The goal is to find the isotropic strain at which the shortest interatomic distance for HfN (rock salt) comes to 2.270 Å, within 0.003 Å. I ran r2SCAN calculations in the unnamed plane-wave code at several settings. Only -5.99, -3.93, 0, +0.33 and +0.9 % are available as settings for the runs, so intermediate values can't be checked directly.

First run: 0 %, giving 2.263 Å. The current value is too low, and stretching the lattice lengthens the bonds. That makes +0.9 % the sensible next step. It gave 2.283 Å. The linear estimate from the last two runs is about +0.32 %. I used the nearest available setting, +0.33 %, and got 2.271 Å. +0.33 % does it, with 2.271 Å. The target of 2.270 Å was reached in three runs.